Biaxial strain in the (100) plane as a route to a target density in Cd4Te3Se (Pmm2)

For Cd4Te3Se (Pmm2), the aim is a density of 5.794 g/cm³, within 0.010 g/cm³, and the biaxial strain in the (100) plane needed for it is sought through calculations with PET-OMat-S+D3(BJ) in UPET. Runs could be performed at -4.5, -3, -1.5 and 0 % and at no other settings.

To begin with, a run at −4.5 % gives 5.975 g/cm³. Here the value was too high, and stretching a crystal usually lowers its density. The next setting chosen on that basis was −1.5 %, giving 5.801 g/cm³. The result falls within the tolerance, which concluded the search.